To find the biaxial strain in the (001) plane that gives TiRh2W (P4/mmm) a Fermi velocity of 3.56 ×10⁵ m/s (within 0.02 ×10⁵ m/s), I ran a series of PBE calculations in CP2K 2026.2. Runs can be set up at -0.8, 0, +0.8 and +1.6 %, but not at any setting other than these.

A first run at 0 % comes out at 3.84 ×10⁵ m/s.

Since the result is too high and a single run cannot tell the direction, I checked +1.6 % as well. The result there is 3.56 ×10⁵ m/s.

That falls within the tolerance around the target, which ends the search.